For ZrMo2N3 (Cmc2_1), the share of Mo replaced by W was sought at which the bulk modulus equals 271.72 GPa to within 2.00 GPa, using UPET with PET-MAD-S 1.6. Only the settings 25, 50, 75 and 100 % can be used for the runs.

At 100 %, the first calculation yielded 295.50 GPa. A value that was too high was obtained with the first run, which used an extreme setting. Settings on one side only are left to be tried. 75 % was run next and yielded 282.72 GPa.

A straight line through the last two runs reaches the target at about 53 %. The nearest available setting, 50 %, gave 272.35 GPa. With this result inside the tolerance, the search was concluded after three runs.

A complete list of the runs, in the order in which they were performed, is given in the table below.

```
share replaced (%),bulk modulus (GPa)
100,295.50
75,282.72
50,272.35
```